To identify which of 9 crystals that contain silicon has a band gap of 2.3 eV within 0.1 eV, we compute the band gap of individual candidates sequentially with MS0 in VASP 6.6.1. Previously calculated values of the formation energy are available for all candidates and are reported in the table that follows.

```
candidate          formation energy (eV/atom)
NbWSiC (Pmm2)                          0.1020
SiN (Pnnm)                            −0.9088
Sr2SiGeO6 (Fm-3m)                     −2.6300
TaNiSi4 (R-3m)                        −0.0096
Si4CN3 (Cmmm)                          0.5639
Si2N2O (Cmc2_1)                       −1.7345
SiCN2 (Pmn2_1)                        −0.0261
Ba2SiGeO6 (Fm-3m)                     −2.4643
VWSiC (Pmm2)                           0.0741
```

As earlier results for crystals that contain silicon show, candidates whose formation energy is higher usually have a band gap that is smaller. The search is steered by this trend.

For the first candidate, Si2N2O, the calculation yields 5.7 eV.

With the result too high, Si4CN3 is selected for its higher formation energy (0.5639 eV/atom). Its calculated value is 0.0 eV.

A linear estimate from the two most recent results suggests a formation energy of approximately −0.3635 eV/atom. The nearest remaining candidate is SiCN2, with −0.0261 eV/atom, which yields 2.3 eV.

This identifies the crystal sought, and no further candidates need to be examined.